# Tuning the volume per atom of GePb3 (P-4m2) by pressure

The question addressed is which pressure brings the volume per atom of GePb3 (P-4m2) to 37.25 Å³, within 0.20 Å³. Answers are obtained from PBE calculations carried out in VASP. Within this study, a crystal can be evaluated at 0, 1, 2 and 3 GPa only.

Starting at 0 GPa, one obtains 38.54 Å³. The result up to this point is too high. Given that pressure lowers the volume per atom, the setting 1 GPa is examined next. It gives 37.35 Å³. This is within the tolerance around the target, and no further runs are needed. The search required two runs in total.